At what share of Te replaced by Se does the bulk modulus of SnTe (rock salt) come to 55 GPa, within a tolerance of 1 GPa? This is settled by calculations at the PBEsol level in VASP 6.6.1. Calculations are, however, available only at 0, 25, 50, 75 and 100 %, so the answer must be drawn from these settings alone.

The first run, at 0 %, gives 48 GPa. At the extreme setting tried first, the value came out too low. This leaves only the settings on one side of it, and of these 25 % is the next to be tried, yielding 50 GPa.

Continuing in the same direction to 50 %, one obtains 52 GPa. The direction was correct and the distance insufficient. A run at 75 %, further along, gives 55 GPa. This agrees with the target of 55 GPa to within the tolerance, and the search ends after four runs.

For reference, every run is gathered in the following table, arranged in the order in which it was made.

```
share replaced (%)  bulk modulus (GPa)
0                                   48
25                                  50
50                                  52
75                                  55
```